To find the share of Ca replaced by Sr at which Ca (fcc) attains a density of 2.300 g/cm³, within 0.060 g/cm³, we performed a series of PBEsol calculations with VASP 6.6.1. Since runs are possible only at 0, 25, 50, 75 and 100 %, the answer is restricted to these values.

An initial calculation at 100 % yields 2.807 g/cm³.
With the first run at the edge of the range giving too high a value, the search could continue in one direction only, and the run at 50 % then gave 2.302 g/cm³.
This value lies within the tolerance, so the search was complete after two runs.